Which of 10 films that contain oxygen has an electron affinity of 4.2 eV, within 0.1 eV? The electron affinity is calculated for one candidate at a time, with LDA in CP2K. All structures come from an earlier relaxation with r2SCAN. We start from earlier calculations. They give the following band gap for the candidates.

```
candidate         crystal structure    film  band gap (eV)
NaSbO3(11-20)                   R-3   8.0 Å           1.80
ScInO3(0001)                    R-3   4.8 Å           2.11
MgO(10-10)                 wurtzite   8.6 Å           2.62
ZnSnO3(0001)                    R-3  18.7 Å           1.61
MnSeO3(100)                    Pnma   6.0 Å           1.05
ScOF(010)                    P2_1/c   7.7 Å           2.89
CdHClO(11-20)                P6_3mc   7.3 Å           2.83
TiO2(001)                      C2/m   6.3 Å           2.41
La2ZnNiO6(11-20)                R-3   5.5 Å           0.22
GeO2(001)                    rutile   5.8 Å           2.28
```

We can use a trend here. Earlier results for films that contain oxygen show that the electron affinity is mostly smaller where the band gap is larger. This points to the next candidate.

We start with ScInO3(0001). The result is 3.7 eV. That is too low. So a crystal with a smaller band gap comes next: ZnSnO3(0001), whose band gap is 1.61 eV. It gives 5.6 eV. Draw a straight line through the last two results. It reaches the target near a band gap of 1.98 eV. The closest remaining candidate is NaSbO3(11-20) (1.80 eV), which gives 5.2 eV. Summary of the search: three runs in total, and no crystal found. Judging by the results and the guiding rule, the wanted band gap lies between 1.80 eV and 2.11 eV. No untried candidate has a value in this interval. Nearest was ScInO3(0001), with 3.7 eV.